## Which biaxial strain in the (001) plane gives Al2TlAsC (P4mm) the wanted density

Using VASP 6.6.1 with revTPSS, we vary the biaxial strain in the (001) plane for Al2TlAsC (P4mm) until its density comes to 5.54 g/cm³, within 0.01 g/cm³. The available runs cover 0, +1, +2 and +3 % and no other settings.

At 0 %, the first result is 5.59 g/cm³. The value so far is too high. Since stretching a crystal usually lowers its density, the next run moves to +1 %. It gives 5.54 g/cm³. With this, the target is met and the search is complete.